# Search for a target effective hole mass among crystals that contain aluminium

Which of 11 crystals that contain aluminium has an effective hole mass of 0.28 mₑ, within 0.01 mₑ? The effective hole mass is calculated for one candidate at a time with GLLB-SC in GPAW. The calculations use structures relaxed earlier with PBEsol.

Earlier calculations give the following minimum direct gaps for the candidates.

```
candidate,minimum direct gap (eV)
Al2GaSb3 (P3m1),0.987
ScAl3N4 (C2/m),4.450
Al2AsP (P3m1),3.333
Al3BAs4 (Amm2),0.832
Al2SbAs (Pmn2_1),1.620
AlGa3P4 (I-42m),2.662
Al4Sb3P (P-43m),1.724
AlGa2P3 (P3m1),3.122
GaAlN2 (R3m),4.351
Al2Ga3AsP4 (Cm),2.832
GaAl3N4 (C2/m),4.397
```

Candidates are selected according to a trend among crystals that contain aluminium: earlier results show that a larger minimum direct gap mostly goes with a larger effective hole mass.

1. The first candidate, ScAl3N4, gives an effective hole mass of 0.58 mₑ.
2. Too high, so the search turns to a smaller minimum direct gap, choosing Al4Sb3P (1.724 eV), which gives 0.24 mₑ.
3. Since the value is too low, AlGa3P4 follows, with its larger minimum direct gap of 2.662 eV. The result is 0.28 mₑ.

This meets the target of 0.28 mₑ within the tolerance, so the crystal is the one looked for.